We want to find the pressure at which the minimum optical phonon frequency of NiAs (NiAs type) reaches 136 cm⁻¹, within 2 cm⁻¹. We answer this with calculations using PBEsol in the unnamed plane-wave code. Only the following settings are possible for the runs: 0, 5, 10 and 15 GPa.

We begin with a run at 0 GPa. It gives 113 cm⁻¹. The search started at one end of the range, and the result was too low. That leaves only the settings on one side. I chose 10 GPa for the next run. The result was 137 cm⁻¹.

This is within the tolerance, and the search is finished. If we interpolate between the runs, the value would be exactly 136 cm⁻¹ at about 9.58 GPa.